### Selecting from crystals of space group Pmm2 that contain ruthenium by shear modulus

Which of 10 crystals of space group Pmm2 that contain ruthenium has a shear modulus of 98.3 GPa, within 3.0 GPa? The shear modulus is calculated for one candidate at a time with MACE-MPA-0 in MACE. The formation energy of each candidate is known from earlier calculations and is listed in the following table.

```
candidate      formation energy (eV/atom)
Co11Ru                               0.05
AlCuRu2                             -0.09
Nb2RuWC4                             0.01
Co6NiRu                              0.07
PtIrRuW                             -0.17
Co2NiRuSi8                          -0.42
TiTaCo5Ru                           -0.23
Ti2TaNbCu2Ru2                       -0.22
CoNiRu                               0.11
CuRu3                                0.22
```

Earlier results for crystals of space group Pmm2 that contain ruthenium show that those with a higher formation energy mostly have a higher shear modulus. This tendency guides the choice among the candidates. Starting with Ti2TaNbCu2Ru2, we obtain a shear modulus of 43.8 GPa. This is too low, so a crystal with a higher formation energy comes next: Co6NiRu, whose formation energy is 0.07 eV/atom. It gives 97.7 GPa. With this result, the crystal sought has been found, after two runs in total.